Which of 10 films that contain magnesium has a surface energy of 1.752 J/m², within 0.040 J/m²? To answer this, candidates are calculated one after another using PBEsol in GPAW.

The candidates and their mean nearest-neighbour distance, as obtained in earlier calculations, are tabulated below.

| candidate | crystal structure | film | mean nearest-neighbour distance (Å) |
|---|---|---|---|
| MgZn2O3(001) | Immm | 13.5 Å | 2.078 |
| MgAl2Cu(010) | Cmcm | 4.6 Å | 2.521 |
| MgCdTe2(11-20) | P3m1 | 9.2 Å | 2.746 |
| Mg2Ge(111) | antifluorite | 3.7 Å | 2.716 |
| MgScGe2(010) | Amm2 | 4.0 Å | 2.631 |
| MgPb(100) | Pmma | 13.3 Å | 3.171 |
| MgZnSe2(10-10) | P6_3mc | 7.1 Å | 2.411 |
| MgSe(110) | zinc blende | 10.5 Å | 2.529 |
| Mg2Cu3Si(10-10) | P6_3/mmc | 12.9 Å | 2.535 |
| MgSn2Br6(10-10) | P-31m | 6.2 Å | 2.694 |

Among films that contain magnesium, a larger mean nearest-neighbour distance has mostly gone with a lower surface energy in earlier results. This trend is used to choose which candidate to try. Starting with MgCdTe2(11-20) gives a surface energy of 0.286 J/m². Since the result is below the target, MgZn2O3(001) is chosen next for its smaller mean nearest-neighbour distance of 2.078 Å. Its result is 1.761 J/m². This is the crystal that was sought, and the search ends here.